# Strain along [0001] under uniaxial stress required for a given Fermi velocity of PtSe2 (CdI2 type)

The aim is to find the strain along [0001] under uniaxial stress at which the Fermi velocity of PtSe2 (CdI2 type) reaches 4.51 ×10⁵ m/s, within 0.03 ×10⁵ m/s. This is determined by calculations with r2SCAN in GPAW 26.7.0. All structures were relaxed beforehand with PBE+D3(BJ), and these geometries were kept for the present calculations. Runs can be carried out at -2, -1, 0, +1 and +2 % and at no other settings.

An initial calculation at 0 % resulted in 4.65 ×10⁵ m/s. Being above the target, this value calls for a second run to show which way to go. At +1 %, 4.51 ×10⁵ m/s was obtained. The required value of 4.51 ×10⁵ m/s is reproduced within the tolerance. No further settings were tried.